Finding the share of Ru replaced by Ir that gives Ru (hcp) the wanted lattice parameter c

We looked for the share of Ru replaced by Ir at which the lattice parameter c of Ru (hcp) comes to 4.305 Å, give or take 0.008 Å. All runs were done with PBEsol in VASP 6.6.1. Keep in mind that results exist only at 0, 25, 50, 75 and 100 %.

A first calculation at 0 % comes out at 4.246 Å. At the end of the range, the first run gave a value that is too low. That leaves settings on one side only. Next is 25 %, which gives 4.274 Å. From the last two runs, a linear estimate gives roughly 53 %. The next run is at 50 %, the nearest available, and gives 4.309 Å. This is close enough to the target of 4.305 Å, and the search ends after three runs.

To keep track, the runs above are listed again in the table, in the same order in which they were made.

```
share replaced (%),c (Å)
0,4.246
25,4.274
50,4.309
```